This search looked for a crystal among 8 crystals of space group Pmm2 whose maximum atomic spin moment was 3.44 μB to within 0.10 μB. Each candidate was calculated separately with r2SCAN in the unnamed code.

For each candidate, mean nearest-neighbour distance was available from earlier calculations and is shown here.

| candidate | mean nearest-neighbour distance (Å) |
|---|---|
| Ba2VMnO6 | 2.0352 |
| MnFe2Ni6Pt3 | 2.5701 |
| MnCd3Se4 | 2.5965 |
| MnFeNiPt | 2.5900 |
| MnCd3Te4 | 2.7874 |
| ZrVN2 | 2.1629 |
| RbCeSeO | 2.5725 |
| Co5Rh | 2.4646 |

Among crystals of space group Pmm2, a larger mean nearest-neighbour distance had mostly gone with a larger maximum atomic spin moment in earlier results, and the choice was guided by this.

The search began with MnCd3Te4, whose maximum atomic spin moment came out as 4.39 μB. The result was above the target, so the next candidate had a smaller mean nearest-neighbour distance. This was MnFeNiPt (2.5900 Å), which gave 3.87 μB. A straight line through the last two results gave about 2.4268 Å for the mean nearest-neighbour distance at the target. The candidate left closest to this was Co5Rh, at 2.4646 Å, and it gave 2.02 μB. The last two results, joined by a straight line, suggested a mean nearest-neighbour distance of about 2.5609 Å. The next run was therefore for MnFe2Ni6Pt3, at 2.5701 Å, and gave 3.79 μB. Outcome of the search: no match. Following the results and the rule used to choose candidates, the mean nearest-neighbour distance of the wanted crystal was expected to lie between 2.4646 Å and 2.5701 Å. No untried candidate was in that window. The closest value, 3.79 μB, came from MnFe2Ni6Pt3.